## Searching crystals that contain boron for a target volume per atom

We calculate the volume per atom of 11 crystals that contain boron one after another, with PBE in VASP, until one lands within 0.30 Å³ of 16.71 Å³.

The following list shows the mean atomic mass, known for all candidates.

\begin{tabular}{lr}
\hline
candidate & mean atomic mass (u) \\
\hline
Ga2BAs3 (Cc) & 62.50 \\
AlB2As3 (P-3m1) & 45.56 \\
Al3BAs4 (P-43m) & 48.93 \\
NbSiB3 (cubic perovskite) & 30.68 \\
InBS2 (P6\_3/mmc) & 47.44 \\
AlGa2InB4P8 (C2) & 35.77 \\
Si2B (Pnnm) & 22.33 \\
SiB6 (Cmmm) & 13.28 \\
Al2BAs3 (R-3m) & 48.26 \\
TmAuB3 (P6\_3/mmc) & 79.67 \\
LaB (Fd-3m) & 74.86 \\
\hline
\end{tabular}

Earlier results on crystals that contain boron guide the selection. Where the mean atomic mass is higher, the volume per atom is mostly larger as well.

1. We start with NbSiB3. Its volume per atom comes out as 11.44 Å³.
2. Since the value is too low, we choose Ga2BAs3, whose mean atomic mass is higher at 62.50 u. Its result is 19.96 Å³.
3. From a straight line through the last two points, the target falls at a mean atomic mass of about 50.36 u. We take Al3BAs4 (48.93 u), the nearest one left, and get 20.96 Å³.
4. Contrary to the guide, the result for Al3BAs4 drifts from the target. The mean atomic mass is only part of the picture. Since the value is too high, we choose AlGa2InB4P8, whose mean atomic mass is lower at 35.77 u. Its result is 16.73 Å³.

The result matches the target of 16.71 Å³ within the tolerance. This is the crystal the search looks for.